Calculations with SevenNet-l3i5+D3(BJ) in SevenNet, one candidate at a time, look for a Young's modulus of 141.3 GPa within 10.0 GPa among 14 crystals that contain scandium.

From previous calculations, the candidates have the following volumes per atom:

```
candidate	volume per atom (Å³)
Sc4AlN5 (I4/mmm)	10.72
ScPdAs (half-Heusler)	19.10
ScGaIn2O6 (P-3m1)	12.41
GdScF6 (P-3m1)	13.88
ScTaCl8 (P2)	26.60
ScAlO3 (R3c)	9.83
Sc3AlInN5 (Cm)	10.99
ScTaPb2O6 (Amm2)	13.85
La4Lu2ScAlO12 (Cm)	14.09
ScTaO4 (Cmmm)	12.01
LuScBr2O2 (P4mm)	18.72
Sc4InN5 (R-3m)	11.51
Sc2TaNbO8 (Cmmm)	12.05
Sc4GaN5 (R-3m)	10.88
```

The search is guided by earlier results for crystals that contain scandium: where the volume per atom is larger, the Young's modulus is mostly lower.

Sc4AlN5 first. Its Young's modulus comes out as 364.7 GPa. Above the target, so a larger volume per atom is tried next. ScPdAs, at 19.10 Å³, gives 46.8 GPa. Below the target, so a smaller volume per atom is tried next. La4Lu2ScAlO12, at 14.09 Å³, gives 140.3 GPa. Close enough to 141.3 GPa, so this is the crystal sought.